Among 13 crystals of space group R3m that contain indium, we seek an elastic constant C44 of 23.7 GPa, within 0.8 GPa. Each trial is one PET-OMat-S calculation in UPET. From earlier calculations, the candidates have the following values of formation energy.

| candidate | formation energy (eV/atom) |
|---|---|
| ScIn3Pt2 | −0.659 |
| GaIn2BSb4 | 0.194 |
| Ga3In4As7 | −0.250 |
| InB4PN4 | −0.232 |
| Ga3In4Sb7 | −0.106 |
| Ga3In2P5 | −0.312 |
| In3Pd3Sn2 | −0.252 |
| In4CdP4S | −0.307 |
| Ga3In2Sb5 | −0.110 |
| Ga3In4P7 | −0.280 |
| In8SbAs2P5 | −0.193 |
| Al2Ga2InAs5 | −0.352 |
| Li3GaIn | −0.315 |

Earlier results for crystals of space group R3m that contain indium show formation energy and elastic constant C44 mostly moving in opposite directions: a higher formation energy, a lower elastic constant C44. The next candidate is chosen accordingly.

The first candidate is Ga3In2P5, with an elastic constant C44 of 34.4 GPa.

To bring the value down, we choose a higher formation energy. Ga3In2Sb5 has −0.110 eV/atom and gives 19.6 GPa.

Linear estimate from the last two results: a formation energy of about −0.166 eV/atom. The closest remaining candidate is In8SbAs2P5, at −0.193 eV/atom. It gives 21.3 GPa.

The last two results, on a straight line, meet the target at a formation energy of about −0.310 eV/atom. Nearest among those left: In4CdP4S, −0.307 eV/atom, giving 24.4 GPa.

This crystal meets the tolerance and ends the search.